**Locating a prescribed ionisation energy within single layers**

The task is to find a crystal with an ionisation energy of 5.43 eV, within 0.04 eV, among 10 single layers. Each candidate is calculated separately with PBEsol+D3(BJ) in GPAW. A separate relaxation with r2SCAN+D3(BJ) supplied the crystal structures.

For each candidate, the band gap is already known from previous calculations. The table below shows these values.

```json
[
  {"candidate": "SbAsO4", "band gap (eV)": 3.8},
  {"candidate": "PbI2", "band gap (eV)": 2.5},
  {"candidate": "GaIn5Se4S2", "band gap (eV)": 1.5},
  {"candidate": "BiBr3", "band gap (eV)": 2.9},
  {"candidate": "Bi2Se3", "band gap (eV)": 0.9},
  {"candidate": "Bi2Te3", "band gap (eV)": 0.9},
  {"candidate": "GeAsSe", "band gap (eV)": 2.0},
  {"candidate": "Ge3Sb2O9", "band gap (eV)": 4.2},
  {"candidate": "Sb2Te2Se", "band gap (eV)": 0.6},
  {"candidate": "SnSe2", "band gap (eV)": 0.8}
]
```

Earlier work on single layers shows a common tendency. Those with the larger band gap mostly also have the higher ionisation energy. The next candidate is chosen with this in mind.

The search starts with Ge3Sb2O9. The result is 6.39 eV. Since the value is too high, the next candidate should have a smaller band gap. For GeAsSe (2.0 eV), the result is 5.43 eV. This meets the target of 5.43 eV within the tolerance. The crystal sought has been found after two runs.